To find, among 9 crystals of space group R32 that contain bismuth, the one with a lattice parameter a of 7.66 Å, within 0.09 Å, I calculated the candidates one by one using SevenNet-0 in SevenNet. The table below lists the mean atomic mass of each candidate, which was already known.

```
candidate  mean atomic mass (u)
Li2NbBiO6                    41
Zr3Mn3Bi2                   107
LuAl2BiO6                    53
GaBiO3                       65
InBiO3                       74
Zr3Mo3Bi2                   122
LaAl2BiO6                    50
Ti3Nb3Bi2                   105
LaSc2BiO6                    53
```

For crystals of space group R32 that contain bismuth, earlier results show the mean atomic mass and lattice parameter a mostly rise together: where the mean atomic mass is higher, the lattice parameter a is mostly larger as well. That guided the choice.

For LaAl2BiO6, the first one I calculated, the result was 5.41 Å. The value fell short, so I went on to Zr3Mn3Bi2, whose mean atomic mass of 107 u is higher. It came out at 7.91 Å. On a straight line through the previous two points the target falls at a mean atomic mass of about 101 u. Taking the nearest candidate left, Ti3Nb3Bi2 (105 u), gave 7.58 Å. This is therefore the crystal the search was meant to find, reached after three runs.